Selecting one of the crystals of space group Cm by its band gap

This section describes how I searched 15 crystals of space group Cm for a band gap of 4.417 eV (within 0.100 eV), computing the band gap for each candidate in turn with HSE06@PBE in GPAW. All calculations used structures that had previously been relaxed with r2SCAN. The table below gives the known mean atomic mass for every candidate.

| candidate | mean atomic mass (u) |
|---|---|
| Mg2ZnCd2O5 | 42 |
| HgPb3Se2S2 | 131 |
| Al4GaAs5 | 55 |
| Cs4Bi2AsCl3 | 113 |
| Pb6TeSe3S2 | 139 |
| GeSnTe2 | 112 |
| Al4Ga2Sb5As | 78 |
| Zn5Te3Se2 | 87 |
| Al3B5N8 | 15 |
| Ge5Te4S | 91 |
| Al3Ga3SbAs5 | 66 |
| Ga4SbAsP2 | 67 |
| Zn4TeS3 | 61 |
| Zr2Si2SO7 | 32 |
| AlGa2SbAs2 | 73 |

Among crystals of space group Cm, a higher mean atomic mass has mostly gone with a smaller band gap in earlier results, and I chose candidates accordingly.

Starting with Al3Ga3SbAs5, I obtain 1.267 eV.

To raise the result, I turned to Zr2Si2SO7, which has a lower mean atomic mass of 32 u. Its result is 4.440 eV.

For Zr2Si2SO7, I obtain 4.440 eV, which satisfies the target after two runs.